Ca2TiSiO6 (Fm-3m): finding the biaxial strain in the (001) plane that gives a chosen volume per atom

Which biaxial strain in the (001) plane brings the volume per atom of Ca2TiSiO6 (Fm-3m) to 10.507 Å³, within 0.030 Å³? Calculations with r2SCAN+D3(BJ), carried out in the unnamed code, settle this. Only the settings 0, +1.5, +3 and +4.5 % can be computed.

The first run, at 0 %, gives 10.086 Å³. The value so far is too low. It is known that stretching a crystal usually gives it more volume. The next setting is therefore +1.5 %, on the side this points to. It gives 10.288 Å³. By a linear estimate, the target lies at about +3.1 %. The closest setting we can use is +3 %, which gives 10.500 Å³. This lies within the tolerance. The search ends here.